Calculations with LDA in CP2K are used to identify which of 11 crystals of 5 elements has an effective electron mass of 0.23 mₑ, to within 0.02 mₑ. They are done one candidate at a time. The geometries entering these calculations come from an earlier relaxation with PBEsol.

Values of the band gap from earlier calculations are available for all candidates and are listed below.

| candidate | band gap (eV) |
|---|---|
| Rb2CdSeSO6 (R-3m) | 3.17 |
| Zn2AlGa2InO8 (Pm) | 1.42 |
| Sc2Al2GaInN6 (C2) | 1.92 |
| NaLaTiSnO6 (P4mm) | 1.83 |
| Y2Sc4GaInN8 (Fmm2) | 0.59 |
| NaLaTiSnO6 (P4/mmm) | 1.83 |
| ScAlGaInO6 (R3) | 3.01 |
| ScAlGa2In2N6 (Cm) | 1.35 |
| Al5In2SbAsP5 (Cm) | 0.84 |
| Y3Al2GaIn2N8 (Cm) | 1.20 |
| Hg6Pb2Te6SeS (R3m) | 0.31 |

The choice is guided by earlier results for crystals of 5 elements, which show that those with a larger band gap mostly have a larger effective electron mass.

We begin with Al5In2SbAsP5, which gives 0.34 mₑ. This is too high, so a crystal with a smaller band gap is chosen next: Hg6Pb2Te6SeS, with a band gap of 0.31 eV. It gives 0.24 mₑ. The search ends with Hg6Pb2Te6SeS: its value of 0.24 mₑ meets the target, after two runs in total.